We want to find the pressure that brings the lattice parameter b of NiPtSiGe (Pm) to 3.474 Å, give or take 0.005 Å, using PET-OMat-S in UPET 0.3.1. Runs can be done at 0, 5, 10 and 15 GPa, but not at any setting in between or beyond.

The search begins at 0 GPa, with a result of 3.565 Å. So far the value is too high. Since pressure usually shortens the lattice parameters, the next setting to try is 5 GPa, which gives 3.527 Å. A straight line through the last two runs reaches the target at about 12.0 GPa. The nearest available setting is 10 GPa, which gives 3.496 Å. Drawing a straight line through the last two points puts the target near 13.5 GPa, so we run at 15 GPa, the closest setting available, and get 3.472 Å. That meets the target of 3.474 Å. The search is complete after four runs.

The following table gathers the runs above, listed in the sequence in which they were performed.

| pressure (GPa) | b (Å) |
|---|---|
| 0 | 3.565 |
| 5 | 3.527 |
| 10 | 3.496 |
| 15 | 3.472 |